# Ba2ZrHfO6 (P4/mmm): the strain along [100] under uniaxial stress required for a given volume per atom

Calculations with PBE in VASP were used to find the strain along [100] under uniaxial stress at which Ba2ZrHfO6 (P4/mmm) has a volume per atom of 15.368 Å³, within 0.020 Å³. The answer has to be looked for among 0, +1.5, +3 and +4.5 %, since runs are possible at these settings only.

First, a run at +1.5 % was made, giving 15.131 Å³.

It is known that stretching a crystal usually gives it more volume. With the current value too low, the search was therefore moved to +4.5 %, where 15.377 Å³ was found.

With this result the target of 15.368 Å³ is reached within the tolerance, and the search was ended after two runs.

An interpolation between the runs places exactly 15.368 Å³ at about +4.39 %.